# Screening crystals of three elements by density

Among 12 crystals of three elements, I looked for one with a density of 5.3 g/cm³ to within 0.2 g/cm³, running LDA in SIESTA 5.4.2 on one candidate after the other.

The following list gives the mean atomic mass of each candidate, known in advance.

<table>
<tr><th>candidate</th><th>structure</th><th>mean atomic mass (u)</th></tr>
<tr><td>Cr2TeSe</td><td>P4mm</td><td>77.64</td></tr>
<tr><td>Ag5Bi3Sb4</td><td>Pmm2</td><td>137.78</td></tr>
<tr><td>CaCuO2</td><td>P4/mmm</td><td>33.91</td></tr>
<tr><td>NaNbO3</td><td>Amm2</td><td>32.78</td></tr>
<tr><td>In2AsN</td><td>R3m</td><td>79.64</td></tr>
<tr><td>CdPbTe2</td><td>P-6m2</td><td>143.70</td></tr>
<tr><td>NiPd2Pt2</td><td>Cm</td><td>132.34</td></tr>
<tr><td>MgZrN2</td><td>R-3m</td><td>35.89</td></tr>
<tr><td>NaZnF3</td><td>Pnma</td><td>29.07</td></tr>
<tr><td>Mo4Se7S</td><td>R3m</td><td>80.72</td></tr>
<tr><td>PbClF</td><td>P4/nmm</td><td>87.22</td></tr>
<tr><td>TaSeS</td><td>P3m1</td><td>97.33</td></tr>
</table>

Among crystals of three elements, a higher mean atomic mass has mostly gone with a higher density in earlier results, so the next candidate is chosen accordingly.

1. The search begins with NiPd2Pt2, which gives 16.1 g/cm³.
2. To bring the value down, the next candidate has a lower mean atomic mass: NaNbO3 (32.78 u). The result is 4.5 g/cm³.
3. Drawing a straight line through the last two results gives a mean atomic mass of roughly 39.65 u. The closest remaining match is MgZrN2 at 35.89 u, with a result of 5.3 g/cm³.

That matches the target within the tolerance, so the search stops with this crystal.